Dependence of the mean nearest-neighbour distance of WO3 (ReO3 type) on the biaxial strain in the (111) plane

The aim is to find the biaxial strain in the (111) plane at which the mean nearest-neighbour distance of WO3 (ReO3 type) reaches 1.8997 Å, within 0.0008 Å. Calculations with PBEsol in VASP are used to answer this. Calculations are available only at the settings -1.6, -0.8, 0, +0.8 and +1.6 %.

The first run, at 0 %, gives 1.9041 Å. The value so far is too high. Since stretching a crystal usually moves its atoms apart, the next run used −0.8 %, which gave 1.9001 Å. That result is within the tolerance, and the search is complete after two runs.